Locating the thickness of a film with (100) faces at which SiGeN2O (P2_1) attains a target band gap

For SiGeN2O (P2_1), we seek the thickness of a film with (100) faces that yields a band gap of 2.85 eV to within 0.01 eV, by means of PBE calculations in GPAW. Runs are available exclusively at 4.8, 9.7, 14.5 and 19.3 Å, and no intermediate settings were examined.

A first run is performed at 14.5 Å and gives 2.81 eV. This falls short of the target, and a single run does not indicate the direction of change, so a second run is performed at 9.7 Å, giving 2.70 eV. Since the last step led away from the target, the search moves to the other side, at 19.3 Å, where the value is 2.86 eV. Agreement with 2.85 eV is thus achieved within the tolerance, concluding the search after three runs.